To find which of 11 films with (11-20) faces came to a density of states near the Fermi level of 0.325 states/eV per atom, within 0.020 states/eV per atom, candidates were calculated singly in Quantum ESPRESSO with LDA.

Earlier calculations had given the mean nearest-neighbour distance for each candidate, listed in the table below.

```
candidate          crystal structure                     film  mean nearest-neighbour distance (Å)
SbAs(11-20)                      R3m                    4.0 Å                               2.6731
PdSb(11-20)                NiAs type                    8.1 Å                               2.6397
TiClF(11-20)                P6_3/mmc                    6.1 Å                               2.1113
HfTaN2(11-20)                  P-6m2                    6.0 Å                               2.0719
Ba3Sr2Si10(11-20)                  –  10 Å, Sr at the surface                               2.6990
Ti2CN(11-20)                    R-3m                    6.0 Å                               1.9850
TiWCN(11-20)                    P3m1                    5.7 Å                               2.0205
BaSi2(11-20)                       –  10 Å, Ba at the surface                               2.7003
TiMoN2(11-20)                  P-6m2                    7.1 Å                               2.0143
CoNiSi4(11-20)                  R-3m                    3.7 Å                               2.2571
Co2Pd(11-20)               CdI2 type                    6.4 Å                               2.3622
```

Earlier results for films with (11-20) faces showed that those with a larger mean nearest-neighbour distance mostly had a lower density of states near the Fermi level, and this guided the choice of candidates.

First, CoNiSi4(11-20) was taken, giving a density of states near the Fermi level of 0.492 states/eV per atom. Too high. The search moved to a larger mean nearest-neighbour distance and chose Co2Pd(11-20), at 2.3622 Å, which gave 1.033 states/eV per atom. For Co2Pd(11-20), the result departed from the target in spite of its mean nearest-neighbour distance, so the rule of thumb did not fully hold. To bring the value down, Ba3Sr2Si10(11-20) was calculated next, its mean nearest-neighbour distance being 2.6990 Å and thus larger. The result was 0.344 states/eV per atom. The search ended here, since this was the crystal that had been sought.